At what pressure does the lattice parameter b of AlGaCu6 (Pmm2) equal 5.06 Å to within 0.01 Å? This is determined by PBEsol calculations in GPAW. The set of permitted settings is restricted to 0, 5, 10 and 15 GPa.

A first calculation at 0 GPa returns 5.17 Å.

Present result: too high. Relevant relation: pressure usually shortens the lattice parameters. Next setting: 10 GPa. Result at 10 GPa: 5.07 Å. The result lies within the tolerance, so the search ends here.